For LaScAl2O6 (P-3m1), we looked for the strain along [11-20] under uniaxial stress at which the refractive index at 193 nm was 2.444, give or take 0.008. We ran PBEsol in VASP at one setting after another. We restricted ourselves to 0, +0.5, +1 and +1.5 %, because no calculations could be carried out at any other setting.

The first run, at 0 %, gave 2.518. We had started at one end of the range, and the result there was already too high. Because no setting lay further out on that side, the search could only continue in the other direction. The next run used +1 % and returned 2.469. A linear estimate from the last two runs put the target near +1.51 %. We used +1.5 %, the closest setting we could take, and obtained 2.429. The results for +1 % and +1.5 % lay on either side of the target of 2.444, but each was outside the tolerance. Because +1 % and +1.5 % were adjacent settings, the search stopped here. The nearest result came from +1.5 %, at 2.429. Interpolating linearly, we found that the target would be met at about +1.31 %.

Here are all of the runs from this walkthrough, listed in the order they were made.

| strain (%) | refractive index at 193 nm |
|---|---|
| 0 | 2.518 |
| 1 | 2.469 |
| 1.5 | 2.429 |